# Adjustment of strain along [100] under uniaxial stress to set the volume per atom of Ti3Nb2Ru5 (P2/m)

Problem: find the strain along [100] under uniaxial stress at which the volume per atom of Ti3Nb2Ru5 (P2/m) reaches 14.946 Å³ within 0.009 Å³. The volume per atom is calculated with r2SCAN in VASP. Only the settings -0.8, 0, +0.8 and +1.6 % can be computed.

The search begins at 0 %, where the value obtained is 14.975 Å³. Present result: too high. Relevant relation: stretching a crystal usually gives it more volume. Next setting: −0.8 %. Result at −0.8 %: 14.930 Å³. No available setting meets the tolerance. The target 14.946 Å³ lies between the results for −0.8 % and 0 %, which are neighbouring settings, but neither result is close enough. The closer of the two is −0.8 %, with 14.930 Å³. Linear interpolation between the two results reaches the target at about −0.52 %.